Objective: a density of 2.8 g/cm³ ± 0.4 g/cm³ among 10 crystals of space group R-3m. Method: PBE in VASP, one candidate per run. Candidates and their known mean atomic masses:

```
candidate	mean atomic mass (u)
YHf2O2	95.58
ZrRe	138.72
CdMo2	101.44
CdTeSe3	95.38
Mg2SO	24.17
CuPt	129.31
Li3TlF2	43.87
Al3O4	20.71
GeSnTe3	114.83
Tl2As3	126.71
```

Guiding rule, from earlier results for crystals of space group R-3m: the mean atomic mass and the density mostly rise together, so a higher mean atomic mass points to a higher density.

Starting with CuPt, the calculated density is 15.3 g/cm³. Too high. Moving to a lower mean atomic mass, Al3O4 (20.71 u) is calculated and yields 3.1 g/cm³. The search ends here with this crystal. Total: two runs.